At which biaxial strain in its plane does the film height of Tl4O3 (single layer) reach 7.575 Å, within 0.008 Å? We answered this with calculations using PBEsol in Quantum ESPRESSO 7.5. The available runs are restricted to -2, -1, 0, +1 and +2 %, and intermediate settings were not computed.

At 0 %, the starting point, the result is 7.473 Å.

The value is below the target, but a single run gives no direction, so we tried -2 % next and obtained 7.577 Å. With this the target of 7.575 Å is met within the tolerance, and the search is complete.